There are 12 crystals of the ReO3 type to choose from. We want one whose mean nearest-neighbour distance is 2.423 Å, to within 0.020 Å. The mean nearest-neighbour distance is calculated for each candidate in turn, with VASP at the PBEsol level. The table below gives the known mean atomic mass of each candidate.

| candidate | mean atomic mass (u) |
|---|---|
| MoO3 | 36.0 |
| Cu3N | 51.2 |
| Li3N | 8.7 |
| ScF3 | 25.5 |
| CoBr3 | 74.7 |
| GaF3 | 31.7 |
| BH3 | 3.5 |
| MoS3 | 48.0 |
| YBr3 | 82.2 |
| MoSe3 | 83.2 |
| WO3 | 58.0 |
| TlH3 | 51.9 |

The choice is guided by earlier results for crystals of the ReO3 type. They show that a higher mean atomic mass mostly comes with a larger mean nearest-neighbour distance.

We start with ScF3. The result is 2.013 Å.

Too low. We move to a higher mean atomic mass and try WO3 (58.0 u). The result is 1.904 Å.

Against expectation, WO3 lands further from the target. Other factors besides the mean atomic mass play a role. Since the value is too low, we look for a higher mean atomic mass. MoSe3 has 83.2 u. It gives 2.444 Å.

The last two results suggest, by a straight line, a mean atomic mass of about 82.2 u. Among those left, YBr3 is nearest with 82.2 u. It yields 2.755 Å.

The result for YBr3 does not follow the trend. The mean atomic mass is not the only thing that counts. Since the value is too high, we look for a lower mean atomic mass. CoBr3 has 74.7 u. It gives 2.432 Å.

This crystal meets the target of 2.423 Å within the tolerance. We stop here, after five runs.